For Cu2Ag10Sn3Sb (Pm), the uniaxial stress is to be brought to 0.61 GPa, within 0.10 GPa, by varying the strain along [010] under uniaxial stress. Calculations with r2SCAN in the unnamed plane-wave code supply the values. The accessible settings are limited to -1.6, -0.8, +0.8 and +1.6 %.

Run one is made at +1.6 % and gives 1.07 GPa.
The current result is too high, and more stretching needs more tensile stress. This points to +0.8 % as the next setting. The run there gives 0.55 GPa.
This is within the tolerance, and the search ends.
Interpolation between the runs gives about +0.892 % for a value of exactly 0.61 GPa.